Uniaxial stress of InCuW2O8 (P2) as a function of strain along [001] under uniaxial stress

Goal: find the strain along [001] under uniaxial stress at which the uniaxial stress of InCuW2O8 (P2) equals 3.66 GPa to within 0.40 GPa. Method: PBEsol calculations in VASP 6.6.1. Only the following settings can be used in a run: -2, -1, +1 and +2 %.

We start at +1 %. The result is 1.76 GPa.
The next run uses +2 % and gives 3.61 GPa. This choice follows from two facts: the value so far is too low, and more stretching needs more tensile stress.
This lies within the tolerance around the target, and the search is complete after two runs.